Matching a target formation energy within crystals that contain tungsten

Target: a formation energy of -0.291 eV/atom, within 0.040 eV/atom. Candidates: 17 crystals that contain tungsten. Each is calculated in turn with SevenNet-l3i5 in SevenNet 0.13.0. The following table gives each candidate with its mean atomic mass, known beforehand.

\begin{tabular}{lrr}
\hline
candidate & structure & mean atomic mass (u) \\
\hline
ZrHfNb2WN5 & Imm2 & 70.9 \\
WMoN2 & Pmma & 77.0 \\
PtW3 & Cu3Au type & 186.7 \\
RuWCN & Pmm2 & 77.7 \\
BaCaW2S6 & P4/mmm & 73.7 \\
CuW & Cmme & 123.7 \\
FeW3 & Fm-3m & 151.8 \\
WN & P6\_3mc & 98.9 \\
NbW2C3 & Cm & 82.8 \\
NiPtW2 & Pmmm & 155.4 \\
Nb2WCN2 & Amm2 & 68.3 \\
CrWB2 & Amm2 & 64.4 \\
Ta2WN3 & R32 & 98.0 \\
TaV2W3 & Cmmm & 139.1 \\
TaWMoAs2P & Cm & 106.9 \\
NbV2W3 & Cmmm & 124.4 \\
Co12W & Im-3 & 68.5 \\
\hline
\end{tabular}

Among crystals that contain tungsten, a higher mean atomic mass mostly goes with a higher formation energy. Earlier results show this. The search uses it as a guide.

First, TaV2W3 is tried. Its formation energy is -0.114 eV/atom.

The last result is too high. A crystal with a lower mean atomic mass is next. This is CuW, with a mean atomic mass of 123.7 u. It gives 0.224 eV/atom.

The step to CuW went the wrong way. The mean atomic mass is therefore not the only factor. Since the value is too high, BaCaW2S6 follows. Its mean atomic mass of 73.7 u is lower. The calculation gives -0.815 eV/atom.

By a straight line through the last two points, the target needs a mean atomic mass of about 98.9 u. Of the remaining crystals, WN is closest with 98.9 u. It yields -0.265 eV/atom.

Its value meets the target of -0.291 eV/atom within the tolerance. The search stops with this crystal.